**Matching a wanted band gap among crystals of three elements**

This section looks for one among 11 crystals of three elements with a band gap of 4.65 eV, within 0.10 eV. Candidates are calculated one at a time with HSE06 in VASP 6.6.1. The geometry of each crystal was relaxed beforehand, using PBE+D3(BJ).

For each candidate, the known mean atomic mass is listed below.

| candidate | mean atomic mass (u) |
|---|---|
| TiBr3Cl (P2) | 64.61 |
| GaCuBr4 (C2/m) | 75.48 |
| WMoS4 (Cm) | 68.01 |
| SnPbBr6 (R3) | 100.67 |
| Zn2PCl (P3m1) | 49.30 |
| AlGaO3 (R3m) | 28.94 |
| GeSn3Te8 (P2/m) | 120.80 |
| Zn2Al2S5 (P-3m1) | 38.34 |
| WMoTe4 (Pmn2_1) | 131.70 |
| AlB5N6 (P-62m) | 13.76 |
| CdH2O2 (P3m1) | 29.28 |

For crystals of three elements, a higher mean atomic mass mostly goes with a smaller band gap. The search uses this as a guide.

The search begins with WMoTe4, which gives 0.00 eV.

This falls short of the target. The next crystal, AlB5N6, has a lower mean atomic mass of 13.76 u. Its result is 4.68 eV.

The value is close enough to 4.65 eV. This crystal is therefore the answer.